### Matching a set strain normal to the plane for Ta4WC5 (R-3m) by varying the biaxial strain in the (0001) plane

The aim is to find the biaxial strain in the (0001) plane at which the strain normal to the plane of Ta4WC5 (R-3m) reaches 1.5 %, to within 0.1 %. This is determined from calculations with MACE-MPA-0 in MACE. Calculations are available only at -1.5, -0.75, +0.75 and +1.5 %.

At -0.75 %, the first calculation gives 0.7 %. At this stage the result is too low. It is known that a crystal that is stretched in a plane usually gets thinner across it, so the search moved to -1.5 %, which gave 1.5 %. This lies within the tolerance, so the search ends here.